Calculations with PBEsol in Quantum ESPRESSO were used to find the biaxial strain in the (001) plane at which the minimum direct gap of TiO2 (I4_1/amd) came to 2.497 eV, to within 0.010 eV. Runs were available for -1.5, -0.75, 0, +0.75 and +1.5 %, and only for these.

The search began at 0 %, which gave 2.440 eV. The value was below the target. With one run only the direction was unknown, so +1.5 % was tried next, giving 2.358 eV. The straight line through the last two points crossed the target at about -1.04 %. At -0.75 %, the nearest setting, the result was 2.493 eV. Since this met the target within the tolerance, the search was complete after three runs.